# Search for a target formation energy among crystals that contain beryllium

Question: which of the 11 crystals that contain beryllium has a formation energy of -2.178 eV/atom, within 0.030 eV/atom? I calculate the formation energy with HSE06 in VASP, one candidate at a time.

For each candidate the mean nearest-neighbour distance is already known from earlier calculations, as follows.

\begin{tabular}{lrr}
\hline
candidate & structure & mean nearest-neighbour distance (Å) \\
\hline
Be2SiGeAsP3 & P1 & 2.204 \\
BeAg2SiS4 & C2 & 2.172 \\
ZnBeSe2 & I-42d & 2.296 \\
ZnBeS2 & I-42d & 2.171 \\
ZnBeGeSnP4 & Ama2 & 2.292 \\
BeCu2GeTe3Se & P1 & 2.393 \\
MgBeCd2Te4 & P3m1 & 2.679 \\
BeAg2SiS4 & P1 & 2.194 \\
NaBeAs & P6\_3/mmc & 2.510 \\
ZnBeS2 & Pmc2\_1 & 2.166 \\
ZnBeO2 & I-42d & 1.740 \\
\hline
\end{tabular}

I go by a trend from earlier results for crystals that contain beryllium: the ones with a larger mean nearest-neighbour distance mostly also have a higher formation energy.

1. For MgBeCd2Te4, the first candidate, the formation energy is -0.597 eV/atom.
2. The result is too high. Next is ZnBeS2 (Pmc2_1), with a mean nearest-neighbour distance of 2.166 Å, which is smaller. It gives -1.030 eV/atom.
3. That is above the target. I move to a smaller mean nearest-neighbour distance and take ZnBeO2 (1.740 Å), which gives -2.176 eV/atom.

This is the crystal sought. Search finished after three runs.